## The density of crystals that contain cobalt and a search for a chosen value

We are looking for a crystal among 11 crystals that contain cobalt whose density is 8.9 g/cm³ to within 0.3 g/cm³. The density is calculated for one candidate after another, using PBEsol in SIESTA.

The mean atomic mass is already known for every candidate and is listed in the table below.

```json
[
  {"candidate": "CoNiGe2", "structure": "Pmc2_1", "mean atomic mass (u)": 65.72},
  {"candidate": "Al3CoPtRh", "structure": "Immm", "mean atomic mass (u)": 72.98},
  {"candidate": "InCo2As", "structure": "P2_1", "mean atomic mass (u)": 76.90},
  {"candidate": "CoNiSi2", "structure": "Pmn2_1", "mean atomic mass (u)": 43.45},
  {"candidate": "CoSe", "structure": "NiAs type", "mean atomic mass (u)": 68.95},
  {"candidate": "Co3Pt2", "structure": "C2/m", "mean atomic mass (u)": 113.39},
  {"candidate": "TaAlCo2", "structure": "P4/mmm", "mean atomic mass (u)": 81.45},
  {"candidate": "CoNiPt2", "structure": "P3m1", "mean atomic mass (u)": 126.95},
  {"candidate": "FeCo3", "structure": "R-3m", "mean atomic mass (u)": 58.16},
  {"candidate": "Co3PdSi4", "structure": "R3", "mean atomic mass (u)": 49.44},
  {"candidate": "CoNi5", "structure": "C2/m", "mean atomic mass (u)": 58.73}
]
```

Among crystals that contain cobalt, earlier results show that the density is mostly higher when the mean atomic mass is higher. This guided which candidate we tried. First we calculate Co3PdSi4, which gives 7.2 g/cm³. We need to bring the value up, so the next crystal should have a higher mean atomic mass. We pick CoNi5 (58.73 u) and get 9.4 g/cm³. A linear estimate from the last two results points to a mean atomic mass of roughly 56.62 u. Among the crystals not yet calculated, FeCo3 is nearest at 58.16 u, and we obtain 9.1 g/cm³. With this result the crystal meets the requirement, and the search stops.